Matching a target substitution energy within point defects in crystals that contain germanium

A substitution energy of 0.38 eV, within 0.08 eV, is sought among 13 point defects in crystals that contain germanium. The substitution energy of each candidate is obtained separately from an r2SCAN calculation in GPAW. The table below lists the change in volume per atom for each candidate, taken from earlier calculations.

<table>
<tr><th>candidate</th><th>crystal structure</th><th>defect</th><th>change in volume (%)</th></tr>
<tr><td>Si2Ge</td><td>P3m1</td><td>As-doped, cell of 24 atoms</td><td>0.276</td></tr>
<tr><td>CdGeP2</td><td>I-42d</td><td>Au-doped, cell of 32 atoms</td><td>−0.950</td></tr>
<tr><td>Ge4SnC</td><td>P3m1</td><td>Ga-doped, cell of 24 atoms</td><td>−2.653</td></tr>
<tr><td>SiGe6Sn</td><td>P3m1</td><td>Sb-doped, cell of 32 atoms</td><td>0.449</td></tr>
<tr><td>Ge2SiN4</td><td>I-42d</td><td>Sb-doped, cell of 28 atoms</td><td>3.316</td></tr>
<tr><td>Si7Ge2C3</td><td>Cm</td><td>In-doped, cell of 36 atoms</td><td>1.002</td></tr>
<tr><td>Si4Ge</td><td>Cm</td><td>Mg-doped, cell of 30 atoms</td><td>1.841</td></tr>
<tr><td>Si5Ge9</td><td>R3m</td><td>Sb-doped, cell of 42 atoms</td><td>1.482</td></tr>
<tr><td>YAl2Ge2</td><td>P-3m1</td><td>Sb-doped, cell of 30 atoms</td><td>2.150</td></tr>
<tr><td>Nb3Ge</td><td>Pm-3n</td><td>Al-doped, cell of 32 atoms</td><td>0.347</td></tr>
<tr><td>GeC</td><td>P3m1</td><td>P-doped, cell of 30 atoms</td><td>3.904</td></tr>
<tr><td>Si3Ge2</td><td>Cm</td><td>P-doped, cell of 30 atoms</td><td>−0.587</td></tr>
<tr><td>Si5Ge2</td><td>Imm2</td><td>P-doped, cell of 28 atoms</td><td>−1.281</td></tr>
</table>

Earlier results for point defects in crystals that contain germanium show that those with a larger change in volume per atom mostly have a higher substitution energy, and this guides the choice of candidates.

Starting with Sb-doped SiGe6Sn, the calculation gives 0.54 eV.

The value is too high, which points to a smaller change in volume per atom. The next choice, Al-doped Nb3Ge at 0.347 %, yields 0.41 eV.

This result lies within the tolerance, and the crystal is the one sought.